For AlGaO3 (R3c), find the biaxial strain in the (0001) plane that gives an in-plane stress of 7.32 GPa, within 0.70 GPa. Method PET-OMat-S+D3(BJ), program UPET. The settings are limited to -1.5, -0.75, +0.75 and +1.5 %.

First run at +0.75 %: 3.59 GPa.

Value too low. Because more stretching needs more tensile stress, the search moves to +1.5 %. Result: 7.06 GPa.

This lies within tolerance. No further runs are needed.